Among 9 crystals of space group R-3 that contain oxygen, one is sought whose volume per atom equals 13.4 Å³, to within 0.1 Å³. Candidates are calculated one after another with SevenNet-l3i5, using SevenNet.

The table below gives the mean atomic mass, known in advance, for every candidate.

| candidate | mean atomic mass (u) |
|---|---|
| Li8SnO6 | 18.0 |
| Ba6Na2BiSbO12 | 63.3 |
| La2AlGaO6 | 47.1 |
| WSeO6 | 44.9 |
| TaHO3 | 46.0 |
| Lu6AlGaO12 | 66.9 |
| La2TiInO6 | 53.7 |
| Li2NbSbO6 | 32.5 |
| La2YAlO6 | 49.0 |

Earlier results for crystals of space group R-3 that contain oxygen show that those with a higher mean atomic mass mostly have a larger volume per atom, and this tendency guides the choice of candidates. The first candidate is TaHO3, and its volume per atom comes out at 11.6 Å³. The value lies below the target. The next candidate is therefore La2TiInO6, with a higher mean atomic mass of 53.7 u, and its calculation yields 13.5 Å³. The value lies within the tolerance of the target, and the crystal sought has been identified after two runs.